### A search by minimum direct gap among crystals of space group Cmc2_1

This search goes through 11 crystals of space group Cmc2_1 to find a minimum direct gap of 1.15 eV, within 0.10 eV. We calculate the minimum direct gap with WC in GPAW 26.7.0 for one crystal at a time. Before these calculations, the crystal structures were relaxed with PBEsol. The known mean atomic mass of all candidates appears in the following table.

| candidate | mean atomic mass (u) |
|---|---|
| Al2GaN3 | 28 |
| Si2As2O | 44 |
| Ag5BiS4 | 88 |
| Ag5PS4 | 70 |
| Ag5AsS4 | 74 |
| Na2SiO3 | 20 |
| Ag5SbS4 | 79 |
| Si2P2O | 27 |
| Si2N2O | 20 |
| Pb3IF5 | 94 |
| Ba2InSbSe5 | 101 |

Earlier results for crystals of space group Cmc2_1 guide the search. In these crystals, the minimum direct gap is mostly smaller when the mean atomic mass is higher.

The first candidate, Al2GaN3, gives 3.35 eV. The result lies above the target. We therefore turn to Ag5AsS4, whose mean atomic mass of 74 u is higher, and obtain 0.71 eV. Joining the last two results by a straight line, we expect the target at a mean atomic mass of about 66 u. Ag5PS4, at 70 u, lies nearest and gives 0.75 eV. The result lies below the target. We therefore turn to Si2As2O, whose mean atomic mass of 44 u is lower, and obtain 1.21 eV. The crystal thus fulfils the condition, and the search ends after four runs.